Among 16 crystals of four elements, we seek one with a mean nearest-neighbour distance of 2.1067 Å (within 0.0300 Å). Candidates are calculated singly, with r2SCAN in the unnamed plane-wave code, until one meets this. The mean atomic mass of each candidate is known already. The values are these:

| candidate | structure | mean atomic mass (u) |
|---|---|---|
| CsHgMoS4 | F-43m | 79.67 |
| LuYAl4C4 | P4/m | 41.98 |
| KNb2AlO6 | P4/mmm | 34.79 |
| Fe2Co3Ni2Pd | Pmmm | 64.04 |
| Ti8Mo4CN3 | P-3m1 | 51.30 |
| NaSc2AgTe4 | P4/mmm | 91.40 |
| BaSrHf2O6 | Imm2 | 67.79 |
| Mg2ZnAs2P4 | P-42m | 43.08 |
| Sr4NbAlO8 | C2/m | 42.74 |
| Cs12Br5Cl3O2 | R32 | 96.94 |
| Si4Ge2SnC3 | P3m1 | 41.23 |
| Ba2NbBiO6 | Amm2 | 67.25 |
| Mg2Zn3SeS4 | R3m | 45.20 |
| BaSrHf2O6 | Cmmm | 67.79 |
| GeBi2Te2Se2 | Imm2 | 129.10 |
| Li2HgSiSe4 | I-42m | 69.80 |

Since earlier results for crystals of four elements show the mean nearest-neighbour distance mostly to be larger when the mean atomic mass is higher, the candidates are chosen with this in mind.

For the first candidate, CsHgMoS4, the mean nearest-neighbour distance comes out at 2.6001 Å. Since the value exceeds the target, the next candidate should have a lower mean atomic mass. This is Si4Ge2SnC3, at 41.23 u, which yields 2.1004 Å. That matches the target, 2.1067 Å, and the search ends here.